**Search among crystals of three elements for a given maximum zone-centre phonon frequency without LO shift**

Target: maximum zone-centre phonon frequency without LO shift of 658.8 cm⁻¹, within 20.0 cm⁻¹, among 13 crystals of three elements. Method PET-OMat-S, program UPET 0.3.1, one candidate per run. For reference, the volume per atom of each candidate, known from previous calculations, is tabulated here.

```
candidate,volume per atom (Å³)
Sn6BiAs3 (R-3m),33.333
NbAlC2 (P-6),11.790
BiSbO4 (Cmmm),14.741
TaVSe4 (Cmmm),22.746
FeCo4Pt3 (I4/mmm),12.976
MgHg3S4 (Pm),25.959
ZnCd3S4 (P-43m),24.541
ScZr2V (Pmm2),21.224
InAu2Sb3 (Imm2),28.929
Al2AgAu (Cmmm),17.415
Au5PdSn2 (Pmm2),18.982
W2SiGe (Pmmm),15.262
Ti2Al9W (P4/mmm),15.641
```

For crystals of three elements, a larger volume per atom has mostly been found together with a lower maximum zone-centre phonon frequency without LO shift in earlier results. The next candidate was selected on this basis.

First run, Al2AgAu: maximum zone-centre phonon frequency without LO shift 279.9 cm⁻¹.

Too low. Next is FeCo4Pt3, whose volume per atom is smaller (12.976 Å³). Result: 241.9 cm⁻¹.

Departure from the rule of thumb at FeCo4Pt3: the result moved away from the target. More than the volume per atom is involved. The search is continued. Since the result is too low, NbAlC2 follows, its volume per atom being smaller at 11.790 Å³. It gives 654.4 cm⁻¹.

With this result the search ends, since this crystal is the one being looked for.